# Locating the shear strain between [100] and [010] at which Al4Ga2Sb3As3 (Cm) reaches a target mean nearest-neighbour distance

The target is a mean nearest-neighbour distance of 2.483 Å for Al4Ga2Sb3As3 (Cm), with a tolerance of 0.001 Å. We vary the shear strain between [100] and [010] and calculate each setting with LDA in CP2K. We can run the calculation at 0, +2.25, +4.5 and +6.75 %, and at no other setting.

Our starting point is 0 %, which gives 2.486 Å. Because the first run already sat at the end of the range and came out too high, every remaining setting lies on one side of it. We therefore continued with +2.25 % and obtained 2.483 Å. That is close enough to the target of 2.483 Å, and the search stops after two runs.